# In-plane stress of Mg3ZnS4 (C2/m) as a function of biaxial strain in the (010) plane

The question is: what biaxial strain in the (010) plane brings the in-plane stress of Mg3ZnS4 (C2/m) to −2.39 GPa, to within 0.40 GPa? The calculations use PBEsol in VASP. Runs can be done at -2.4, -1.2, +1.2 and +2.4 %, and at no other setting.

The first setting tried is +2.4 %, which gives 3.82 GPa. The next run uses −1.2 % and gives −2.14 GPa. This choice follows from two facts: the value so far is too high, and more stretching needs more tensile stress. This is within the tolerance, so the search ends.